I am looking for the pressure at which the mean nearest-neighbour distance of Ba2TiSnO6 (P4/mmm) comes to 2.1560 Å (within 0.0020 Å), using SevenNet-l3i5 in SevenNet. I have set up calculations at 0, 3, 6, 9 and 12 GPa only. Settings between these values are not possible.

I started at 0 GPa, which gives 2.1926 Å. The value so far was too high. Since pressure usually brings the atoms closer together, I moved to 3 GPa, on the side this points to, and obtained 2.1794 Å. On a linear estimate through the last two runs, the target lies at about 8.3 GPa. I used 9 GPa, the nearest available, and obtained 2.1558 Å. Since this is within the tolerance, no further runs were needed.